At which biaxial strain in the (010) plane does the volume per atom of B5P3N2 (Imm2) reach 9.59 Å³, within 0.03 Å³? We answer this with PBE calculations in GPAW 26.7.0. The choice of setting is limited to 0, +1, +2 and +3 %.

We start at 0 %. The result is 9.27 Å³. So far the value is too low. We know that stretching a crystal usually gives it more volume. The search therefore moves to +1 % and obtains 9.43 Å³. Drawing a straight line through the last two results gives about +2.0 %. At +2 %, the nearest setting, the result is 9.60 Å³. This is within the tolerance, so the search ends.